### Crystals that contain iodine: selection by minimum direct gap

The 12 crystals that contain iodine considered here are calculated one at a time with LDA in FLEUR, until one gives a minimum direct gap of 0.646 eV within 0.100 eV. The geometries were taken from an earlier relaxation with r2SCAN+D3(BJ). The following table gives the known mean atomic mass of every candidate.

| candidate | mean atomic mass (u) |
|---|---|
| HgI (I4/mmm) | 164 |
| SbSI (Pnma) | 94 |
| CuI (P3m1) | 95 |
| SeI2 (rutile) | 111 |
| MgI2 (CdI2 type) | 93 |
| BiTeI (P3m1) | 154 |
| BiI (C2/m) | 168 |
| BiSeI (Pnma) | 138 |
| Bi2S2ICl (Pmn2_1) | 107 |
| AuI (P4_2/ncm) | 162 |
| SnPbI6 (R3) | 136 |
| Mg3ICl5 (P31m) | 42 |

For crystals that contain iodine, earlier calculations indicate that the minimum direct gap is mostly smaller where the mean atomic mass is higher. The selection of candidates follows this trend. CuI is taken first. Its minimum direct gap is 1.465 eV. The result exceeds the target. The next candidate is therefore SeI2, whose mean atomic mass is higher at 111 u, and it yields 0.815 eV. With the result above the target, SnPbI6 follows, having a mean atomic mass of 136 u, which is higher. Its result is 0.736 eV. As the value meets the target of 0.646 eV within the tolerance, the search ends with this crystal.